# Matching a required minimum direct gap of BiSbTeSe2 (single layer) through the biaxial strain in its plane

The question was at which biaxial strain in its plane BiSbTeSe2 (single layer) would have a minimum direct gap of 1.70 eV, to within 0.01 eV. Calculations with HSE06@PBE in GPAW 26.7.0 were used to answer it. The crystal structures used here had been relaxed beforehand with PBEsol. Calculations could be done only for the settings 0, +0.75, +1.5 and +2.25 %, and no values between or beyond these were available.

The first setting tried was 0 %, and the result was 1.79 eV. The value from the first run was too high, and that run had been made at one end of the range of settings. This left only settings on one side, and of these +1.5 % was run next, giving 1.74 eV.

From a straight line through the two most recent runs, the target lay at about +2.70 %. The next run was made at +2.25 %, the nearest available setting, and gave 1.71 eV. This was within the tolerance of the target, so the search ended.